# Pressure and the mean nearest-neighbour distance of Nb2Se5 (I4/mmm)

SevenNet-0 calculations in SevenNet 0.13.0 locate the pressure that gives Nb2Se5 (I4/mmm) a mean nearest-neighbour distance of 2.4490 Å, within 0.0030 Å. The setup permits calculations at 0, 1, 2, 3 and 4 GPa and at no other settings.

At 0 GPa, the first run yields 2.4658 Å. The current result is too high, and pressure usually brings the atoms closer together. The search therefore tries 1 GPa next and obtains 2.4505 Å. This is close enough to 2.4490 Å to meet the tolerance, so no further runs follow.